Searching crystals of three elements for a target elastic constant C11

Among 13 crystals of three elements, we searched for one with an elastic constant C11 of 41 GPa, within 10 GPa, calculating the elastic constant C11 with SevenNet-l3i5+D3(BJ) in SevenNet 0.13.0 for one candidate at a time.

Earlier calculations had provided the mean nearest-neighbour distance for every candidate, as summarised in the following table.

```json
[
  {"candidate": "LiScO2", "structure": "R-3m", "mean nearest-neighbour distance (Å)": 1.856},
  {"candidate": "YSc4N5", "structure": "R-3m", "mean nearest-neighbour distance (Å)": 2.267},
  {"candidate": "ScBiO4", "structure": "I-4", "mean nearest-neighbour distance (Å)": 1.991},
  {"candidate": "In2TeSe", "structure": "P6_3mc", "mean nearest-neighbour distance (Å)": 2.761},
  {"candidate": "Mo4SeS7", "structure": "P3m1", "mean nearest-neighbour distance (Å)": 2.414},
  {"candidate": "BaZrO3", "structure": "I4/mcm", "mean nearest-neighbour distance (Å)": 2.271},
  {"candidate": "ZnPb2I6", "structure": "P3m1", "mean nearest-neighbour distance (Å)": 3.113},
  {"candidate": "Ga2InSb3", "structure": "P6_3mc", "mean nearest-neighbour distance (Å)": 2.679},
  {"candidate": "Mg2PI", "structure": "R3m", "mean nearest-neighbour distance (Å)": 2.519},
  {"candidate": "CsRbCl2", "structure": "P4/mmm", "mean nearest-neighbour distance (Å)": 3.503},
  {"candidate": "HfSi5N8", "structure": "R-3m", "mean nearest-neighbour distance (Å)": 1.834},
  {"candidate": "MgTiO3", "structure": "cubic perovskite", "mean nearest-neighbour distance (Å)": 2.068},
  {"candidate": "ScPdP", "structure": "half-Heusler", "mean nearest-neighbour distance (Å)": 2.611}
]
```

For crystals of three elements, earlier results indicated that the elastic constant C11 was mostly lower when the mean nearest-neighbour distance was larger. The choice of candidates followed this trend.

The first candidate was ScPdP, with a calculated elastic constant C11 of 95 GPa. As the result was too high, In2TeSe followed, with a larger mean nearest-neighbour distance of 2.761 Å. It gave 48 GPa. The calculation for In2TeSe gave 48 GPa, which met the target of 41 GPa. In total, two runs were needed.